# Choosing among crystals of three elements by maximum zone-centre phonon frequency without LO shift

Among 12 crystals of three elements, which one has a maximum zone-centre phonon frequency without LO shift of 290.6 cm⁻¹, to within 20.0 cm⁻¹? Each candidate is calculated in turn with MACE-MPA-0+D3(BJ), using MACE. Earlier calculations give the bulk modulus of each candidate, as listed in the table below.

<table>
<tr><th>candidate</th><th>structure</th><th>bulk modulus (GPa)</th></tr>
<tr><td>Zr3GeO8</td><td>C222</td><td>161.02</td></tr>
<tr><td>In2TeSe</td><td>P3m1</td><td>22.41</td></tr>
<tr><td>ScAlO3</td><td>R32</td><td>197.83</td></tr>
<tr><td>Ba3Pb2O7</td><td>I4/mmm</td><td>89.35</td></tr>
<tr><td>NbAlC2</td><td>P6_3mc</td><td>135.56</td></tr>
<tr><td>GaInTe2</td><td>R3m</td><td>26.57</td></tr>
<tr><td>ZrGeO4</td><td>P-42_1m</td><td>189.69</td></tr>
<tr><td>TiSiO4</td><td>Pmmm</td><td>242.17</td></tr>
<tr><td>La4Te3N2</td><td>Pnnm</td><td>48.71</td></tr>
<tr><td>HfSn4S10</td><td>C2/m</td><td>43.41</td></tr>
<tr><td>Mg2TeSe</td><td>R-3m</td><td>60.63</td></tr>
<tr><td>Zn2CdTe3</td><td>Cmc2_1</td><td>48.72</td></tr>
</table>

In earlier results for crystals of three elements, crystals with a higher bulk modulus have usually had a higher maximum zone-centre phonon frequency without LO shift. The search makes use of this trend. First, In2TeSe is calculated, giving a maximum zone-centre phonon frequency without LO shift of 204.3 cm⁻¹. The value lies below the target, and the next choice is therefore Zn2CdTe3, with a higher bulk modulus of 48.72 GPa. Its result is 181.7 cm⁻¹. This result for Zn2CdTe3 goes against the rule of thumb, moving away from the target. The bulk modulus is evidently not the only factor, so the search goes on. To bring the value up, we pick a crystal with a higher bulk modulus: Mg2TeSe, at 60.63 GPa. This gives 295.5 cm⁻¹. That is within the tolerance, so the search ends here after three runs.